### Searching crystals of space group C2/m for a target volume per atom

Looking among 10 crystals of space group C2/m for a volume per atom of 31.8 Å³ within 0.8 Å³. Volume per atom is calculated for one candidate at a time, with PBE in the unnamed plane-wave code.

Each candidate with its known mean atomic mass:

| candidate | mean atomic mass (u) |
|---|---|
| Li2AlO | 14.2 |
| Y | 88.9 |
| BeSn2S3 | 57.1 |
| Al3BP4 | 27.0 |
| Al5P2 | 28.1 |
| Bi | 209.0 |
| Ru4B | 83.0 |
| TaCl3F | 61.3 |
| AuBi | 203.0 |
| Nb2O5 | 38.0 |

For crystals of space group C2/m, earlier results link a higher mean atomic mass mostly to a larger volume per atom, which guides the next choice.

Run 1 is Li2AlO, with volume per atom at 12.7 Å³. The result is too low, so AuBi follows, its mean atomic mass higher at 203.0 u. Result 27.9 Å³. That is too low, so the next candidate has a higher mean atomic mass: Bi, with 209.0 u. It gives 31.5 Å³. This is the crystal sought, found after three runs.